The runs below search 15 crystals that contain molybdenum for one whose volume per atom is 16.03 Å³, allowing 0.20 Å³ either way. Each run covers one candidate and uses PBE in VASP 6.6.1.

The table below lists the mean atomic mass of each candidate, which was known before the search began.

| candidate | mean atomic mass (u) |
|---|---|
| Zr2Mo (Fmmm) | 92.8 |
| TaMoN2 (P6_3/mmc) | 76.2 |
| MoSnH2O6 (R-3) | 31.3 |
| RuMo (P-3m1) | 98.5 |
| HfMo3N4 (P2/m) | 65.3 |
| WMo2N3 (Cm) | 69.6 |
| Ni11Mo6C5 (C2/m) | 58.2 |
| WMoO6 (Fm-3m) | 47.0 |
| Co3Ru3WMo (P3m1) | 95.0 |
| TaMo4 (Fmmm) | 113.0 |
| Na2ZrMoO6 (R3) | 32.9 |
| NbNiMo2 (Heusler) | 85.9 |
| MoSi2 (P6_422) | 50.7 |
| HfTiMo2O8 (P2) | 45.5 |
| TaWMo2As2P2 (Pmm2) | 96.1 |

Among crystals that contain molybdenum, earlier results suggest that a higher mean atomic mass mostly goes with a larger volume per atom. The search uses this to choose the next candidate. The search starts with Ni11Mo6C5, whose volume per atom turns out to be 10.71 Å³. To bring the result up, the search picks a crystal with a higher mean atomic mass: TaMo4 (113.0 u). It gives 16.24 Å³. Drawing a straight line through the last two points gives a mean atomic mass of roughly 110.9 u for the target, and the nearest remaining candidate, RuMo (98.5 u), yields 14.89 Å³. This search did not find a matching crystal in three runs. Its results, read together with the search rule, place the wanted mean atomic mass between 98.5 u and 113.0 u. No untried candidate has a mean atomic mass within those bounds. The closest value obtained was 16.24 Å³, for TaMo4.